The search covers 10 films that contain aluminium for an ionisation energy of 5.2 eV, within 0.1 eV. Each candidate is run separately with r2SCAN in GPAW. The band gap of every candidate is known from earlier calculations and listed below.

```
candidate,crystal structure,film,band gap (eV)
Al2GaAs3(010),Imm2,6.1 Å,0.65
TaAlO4(001),P2/c,4.9 Å,3.19
AlInTl2Se4(100),I-42m,4.0 Å,1.36
AlInAs2(11-20),R3m,8.4 Å,1.56
AlIn2Sb3(010),Imm2,20.3 Å,0.97
Al2SbAs(110),–,"9 Å, As at the surface",1.18
InAlN2(010),Pna2_1,10.0 Å,1.64
Al2InSbAs2(100),Imm2,6.3 Å,0.38
Al2O3(100),C2/m,11.5 Å,5.33
Al4As3P(010),Cm,4.0 Å,2.41
```

For films that contain aluminium, earlier results suggest that the ionisation energy is mostly higher where the band gap is larger, so the choice follows the band gap.

1. The first candidate, InAlN2(010), gives 5.7 eV.
2. The result is too high. Next comes Al2GaAs3(010), whose band gap is smaller (0.65 eV). It gives 5.4 eV.
3. This is too high. The next candidate should have a smaller band gap. Al2InSbAs2(100), at 0.38 eV, gives 5.2 eV.

This crystal is the one the search was looking for.